Band gap across crystals of two elements: searching for a target value

Out of 15 crystals of two elements, the goal is one with a band gap of 0.87 eV, within 0.20 eV. Candidates are calculated one after another with GLLB-SC in GPAW. Before these calculations, the structures had been relaxed with a different method, PBEsol. Here are the candidates with their mean atomic mass, which is known beforehand.

```
candidate,mean atomic mass (u)
HfC (zinc blende),95
OsP2 (Pnnm),84
Na2S (P6_3/mmc),26
ZnTe (P6_422),96
AlN (wurtzite),20
Li2Te (antifluorite),47
B2O3 (P3_121),14
SiSe2 (I-42d),62
GaP (wurtzite),50
GeO2 (Fd-3m),35
TiO2 (Pnma),27
CdP2 (I4_122),58
GeO2 (C222_1),35
ScN (P6_3/mmc),29
Be2C (antifluorite),10
```

A rule of thumb from earlier work on crystals of two elements: where the mean atomic mass is higher, the band gap is mostly smaller. This guides the choice here.

The first candidate is Be2C, and its band gap comes out at 2.00 eV. Too high. A higher mean atomic mass should help, so AlN is next, with a mean atomic mass of 20 u, and it gives 6.45 eV. That goes against the rule of thumb: AlN is further from the target, so the mean atomic mass alone doesn't decide it. To bring the value down, the next candidate needs a higher mean atomic mass. That is OsP2, with 84 u, which gives 1.36 eV. A straight line through the last two results puts the target at a mean atomic mass of about 90 u. Of the remaining candidates, HfC comes nearest (95 u), and it gives 1.14 eV. The result is above the target, so I moved to a crystal with a higher mean atomic mass, namely ZnTe (96 u). That gives 0.91 eV. So this crystal is the one, found after five runs.